## Setting biaxial strain in the (001) plane so that AgIO4 (I-42m) has the wanted mean nearest-neighbour distance

vdW-DF-C09 calculations in SIESTA are used to find the biaxial strain in the (001) plane at which AgIO4 (I-42m) has a mean nearest-neighbour distance of 1.960 Å, to within 0.001 Å. Only the settings -1, -0.5, 0, +0.5 and +1 % are open for runs.

At 0 % the calculation gives 1.955 Å. Current value: too low. It is known that stretching a crystal usually moves its atoms apart. This points to +1 % as the next setting, and it gives 1.960 Å. This meets the target within the tolerance, and no further runs are needed.